Problem: at which pressure does the minimum direct gap of KScSn2O6 (Amm2) reach 3.16 eV, within 0.07 eV? Calculations with LDA in VASP 6.6.1 answer this. The calculations are restricted to the settings 0, 4, 8 and 16 GPa.

The search begins at 0 GPa, where the value is 2.43 eV. The first run lies at a limit of the range, and its result is too low. Only one direction is left. The run at 8 GPa gives 3.16 eV. The result lies within the tolerance, and the search stops here, after two runs.